The lattice parameter b of W2SnSe2S4 (single layer) should come to 19.0125 Å, within 0.1000 Å. I searched for the share of S replaced by Te that does this, using r2SCAN in VASP. The calculations can only be done at 0, 25, 50, 75 and 100 %, so those are the values to pick from.

First I tried 75 %. The result was 19.6024 Å. That is too high. One run doesn't tell which way to go, so I ran a second one at 100 %. It gave 20.3962 Å. A straight line through the two latest results hits the target near 56 %. The nearest setting is 50 %, and there the result was 19.3869 Å. From the last two runs, a linear estimate gives roughly 31 %. So I ran 25 %, the nearest setting. That gave 19.0190 Å. This lies within the tolerance of the target. The search took four runs.